### Steering the density of Al (P6_3/mmc) with the biaxial strain in the (0001) plane

This search looks for the biaxial strain in the (0001) plane that gives Al (P6_3/mmc) a density of 2.748 g/cm³, within 0.004 g/cm³. Each run is a calculation with r2SCAN in VASP 6.6.1. The calculations could be run only at 0, +1, +2 and +3 %.

The search begins at 0 %, which gives 2.815 g/cm³.

The value stands too high at this point. Because stretching a crystal usually lowers its density, the right move is clear. The search goes to +1 %. There it finds 2.774 g/cm³.

The last two runs define a straight line. It hits the target at roughly +1.6 %. At +2 %, the nearest setting, the value is 2.751 g/cm³.

This meets the target closely enough, and the search ends.

All of the calculations described so far appear below. They are listed in the order they were run.

| strain (%) | density (g/cm³) |
|---|---|
| 0 | 2.815 |
| 1 | 2.774 |
| 2 | 2.751 |